This page records a search among 12 crystals of the NiAs type for a density of 8.121 g/cm³, within 0.400 g/cm³. Each candidate is calculated in turn with PET-OMAD-S in UPET.

For each candidate, the mean atomic mass is known beforehand. These values are listed here.

\begin{tabular}{lr}
\hline
candidate & mean atomic mass (u) \\
\hline
CuPt & 129.3 \\
MgS & 28.2 \\
GaSe & 74.3 \\
TiS & 40.0 \\
AlAs & 51.0 \\
AlAg & 67.4 \\
PdSe & 92.7 \\
CoBi & 134.0 \\
BP & 20.9 \\
NbAs & 83.9 \\
PtBi & 202.0 \\
YN & 51.5 \\
\hline
\end{tabular}

Previous calculations on crystals of the NiAs type mostly show a higher density for those with a higher mean atomic mass. The search was guided accordingly.

The first candidate is CoBi, for which 12.369 g/cm³ is obtained. The value lies above the target, and a candidate with a lower mean atomic mass is taken: NbAs (83.9 u), which gives 8.067 g/cm³. The target of 8.121 g/cm³ is met within the tolerance, so this crystal is the one that was looked for.